Here the goal is a formation energy of -1.0937 eV/atom, to within 0.0500 eV/atom, among 11 crystals of space group Pm. I did the calculations one by one with vdW-DF-C09 in SIESTA 5.4.2.

The mean atomic mass is already known for every candidate, as listed below.

```json
[
  {"candidate": "ScNbP2Cl2", "mean atomic mass (u)": 45.12},
  {"candidate": "MoTeSe", "mean atomic mass (u)": 100.84},
  {"candidate": "ScSb3Te5Se", "mean atomic mass (u)": 112.72},
  {"candidate": "GaIn3SbP3", "mean atomic mass (u)": 78.61},
  {"candidate": "Al3In3Co2Ag2", "mean atomic mass (u)": 75.90},
  {"candidate": "Pd3PtIr2Ge3", "mean atomic mass (u)": 124.07},
  {"candidate": "LuVS6", "mean atomic mass (u)": 52.28},
  {"candidate": "TaNb2PO10", "mean atomic mass (u)": 39.84},
  {"candidate": "GaIn3SbN3", "mean atomic mass (u)": 72.25},
  {"candidate": "GaInAg7Au", "mean atomic mass (u)": 113.66},
  {"candidate": "InAg7AuBi", "mean atomic mass (u)": 127.59}
]
```

Earlier results for crystals of space group Pm suggest that the formation energy is mostly higher when the mean atomic mass is higher. That guided my choice.

For ScSb3Te5Se, my first candidate, the formation energy is -0.4553 eV/atom.

With the value too high, the next candidate is Al3In3Co2Ag2, with a lower mean atomic mass (75.90 u). It yields -0.1044 eV/atom.

That result for Al3In3Co2Ag2 goes against the trend, so the mean atomic mass alone doesn't decide it. I continued from this point. With the value too high, the next candidate is TaNb2PO10, with a lower mean atomic mass (39.84 u). It yields -2.5387 eV/atom.

The straight line through the last two points hits the target around a mean atomic mass of 61.25 u. LuVS6 is closest among the rest, with 52.28 u, and gives -1.1236 eV/atom.

LuVS6 comes out at -1.1236 eV/atom, on target. In total I needed four runs.